# Search over biaxial strain in the (100) plane for a wanted strain normal to the plane of Sr2MoO4 (I4/mmm)

Calculations with PBEsol in the unnamed code were used to find the biaxial strain in the (100) plane at which Sr2MoO4 (I4/mmm) has a strain normal to the plane of −0.73 %, within 0.08 %. Only -1.6, -0.8, +0.8 and +1.6 % are available as settings for these runs.

A first run was made at −0.8 % and gave 0.44 %. The run so far gave a value that is too high, and a crystal that is stretched in a plane usually gets thinner across it. This points towards +1.6 %, which was run next and gave −0.71 %. The tolerance is met by this value, so the search was concluded.